# Matching a required shear modulus within crystals that contain lithium

A shear modulus of 67 GPa, to within 2 GPa, is sought among 12 crystals that contain lithium. One candidate at a time is calculated with PET-OMAD-S in UPET. Values of the mean nearest-neighbour distance are available for all candidates from earlier calculations. They are set out in the following table.

\begin{tabular}{lrr}
\hline
candidate & structure & mean nearest-neighbour distance (Å) \\
\hline
Na7LiS4 & P-43m & 2.7517 \\
Li2NbVO6 & R-3 & 1.9016 \\
Li3HF2 & C2/c & 1.9957 \\
LiTl & CsCl type & 2.9583 \\
BaSr3Li4P4 & C2/m & 2.7438 \\
LiLa3 & Cu3Au type & 3.5191 \\
Li4MgZn3As4 & P-43m & 2.5605 \\
Li2HfMoO6 & R3 & 1.9357 \\
LiGaCdPt & F-43m & 2.7169 \\
CaLiAs & P-62m & 2.8056 \\
LiCdN & half-Heusler & 2.2979 \\
NaLi3H4 & Pm-3m & 2.1296 \\
\hline
\end{tabular}

For crystals that contain lithium, a lower shear modulus has mostly been found together with a larger mean nearest-neighbour distance in earlier results, and candidates are chosen on this basis.

1. A first calculation is made for Li3HF2, giving 54 GPa.
2. Since the result is too low, a smaller mean nearest-neighbour distance is required. The candidate Li2NbVO6 (1.9016 Å) gives 97 GPa.
3. The value exceeds the target. Next, Li2HfMoO6 is chosen for its larger mean nearest-neighbour distance (1.9357 Å), and 68 GPa is obtained.

This is the crystal that was sought, and the search ends after three runs.